### Determination of the share of Zn replaced by Mg that gave Zn4SeS3 (Pmm2) the wanted band gap

The task was to find the share of Zn replaced by Mg at which the band gap of Zn4SeS3 (Pmm2) reached 3.69 eV, within 0.06 eV. This was determined with TASK calculations in GPAW. All calculations used structures previously relaxed at the r2SCAN level. The calculations could be set up at 0, 25, 50 and 75 % and at no other settings.

The search started at 0 %, which gave 3.42 eV. The search started from an end setting, where the value was found to be too low. This left settings on one side only. 50 % followed and yielded 3.97 eV. The last two runs, joined by a straight line, indicated about 25 %. At 25 %, the closest available, the result was 3.71 eV. The result met the target of 3.69 eV within the tolerance, so no further runs were made.